The question to be answered is at which biaxial strain in the (111) plane the volume per atom of SrO (rock salt) reaches 16.548 Å³, within 0.020 Å³. It is answered by calculations with PBEsol+D3(BJ) in Quantum ESPRESSO. The settings at which a calculation may be performed are restricted to -1, -0.5, 0, +0.5 and +1 %.

At +0.5 %, the calculation yields 16.456 Å³. It is known that stretching a crystal usually gives it more volume. With the current value too low, the setting is therefore moved to +1 %, and 16.557 Å³ is obtained. The target of 16.548 Å³ is thus met within the tolerance, and the search is complete after two runs.